## The film height of ZrHfSe2S2 (single layer) as a function of biaxial strain in its plane

We want to find the biaxial strain in its plane at which the film height of ZrHfSe2S2 (single layer) comes to 3.007 Å, to within 0.005 Å, and use PBEsol calculations in CP2K for this purpose. We cannot choose the setting freely, because runs are possible only at 0, +1, +2 and +3 %.

A first calculation at 0 % yields 3.042 Å. Since the first run, made at the end of the range, gave a value that was too high, every setting that could lower it lies on the same side. We take +2 % next and find 2.976 Å. The linear estimate from the last two runs is about +1.1 %. The nearest available setting is +1 %, and there the value is 3.009 Å. The result therefore meets the target of 3.007 Å within the tolerance, and we end the search.

For reference, the runs described in this section are gathered below, listed in the order in which they were performed.

| strain (%) | height (Å) |
|---|---|
| 0 | 3.042 |
| 2 | 2.976 |
| 1 | 3.009 |